**Finding the biaxial strain in its plane that gives WSeS (single layer) a chosen film height**

I looked for the biaxial strain in its plane at which the film height of WSeS (single layer) reaches 3.262 Å, within 0.005 Å, by calculating it with PBE in SIESTA 5.4.2. Only -2, -1, 0, +1 and +2 % can be used as settings.

Starting at 0 %, I obtain 3.286 Å.

This is above the target, and a single run does not show which way to go, so I made a second run at +2 %. It gives 3.242 Å.

A linear estimate from the last two points gives about +1.1 %, so I chose the nearest available setting, +1 %. This yields 3.264 Å.

The value is within the tolerance, so the search was complete after three runs.